At what biaxial strain in its plane does the mean nearest-neighbour distance of WMoS4 (single layer) come to 2.437 Å, within 0.001 Å? Calculations with GFN1-xTB in tblite will settle this. It is worth stating the constraint explicitly: the only settings available for runs are -1, 0, +1 and +2 %.

The first calculation is done at 0 %. It gives 2.424 Å. The value so far is too low. Since stretching a crystal usually moves its atoms apart, the next setting should lie on the side this indicates, and so we take +1 %, which gives 2.430 Å. A linear estimate from the last two runs puts the target at roughly +2.2 %. The nearest setting is +2 %, which gives 2.437 Å. With this the target of 2.437 Å is reached within the tolerance, and the search ends after three runs.

For reference, all of these runs are collected here in the order they were carried out.

| strain (%) | mean nearest-neighbour distance (Å) |
|---|---|
| 0 | 2.424 |
| 1 | 2.430 |
| 2 | 2.437 |